I looked for the pressure at which BaAl4 (I4/mmm) has a lattice parameter c of 11.24 Å, within 0.01 Å. The runs used PBEsol in GPAW 26.7.0. Keep in mind that the settings are limited to 0, 2, 4 and 6 GPa.

The first run, at 2 GPa, gave 11.15 Å. The value is too low. From physics, pressure usually shortens the lattice parameters. So the next run uses 0 GPa. The result is 11.24 Å. This lies within the tolerance of the target. The search took two runs.